We want to know at what biaxial strain in the (0001) plane the density of TaWMoN3 (P3m1) comes to 13.640 g/cm³, give or take 0.030 g/cm³. To find out, we run PET-MAD-S 1.6 in UPET. Calculations are limited to this set: -1, 0, +1 and +2 %.

We start at +2 % and get 13.069 g/cm³. We know that stretching a crystal usually lowers its density. With the current value too low, that points towards +1 %, and the run there gives 13.263 g/cm³.

Fitting a straight line to the last two points gives about −0.9 %. The closest setting we can use is −1 %, with a result of 13.629 g/cm³. That is close enough to 13.640 g/cm³, and the search ends after three runs.

The table below lists every run described above, in the order in which it was made.

\begin{tabular}{lr}
\hline
strain (\%) & density (g/cm³) \\
\hline
2 & 13.069 \\
1 & 13.263 \\
-1 & 13.629 \\
\hline
\end{tabular}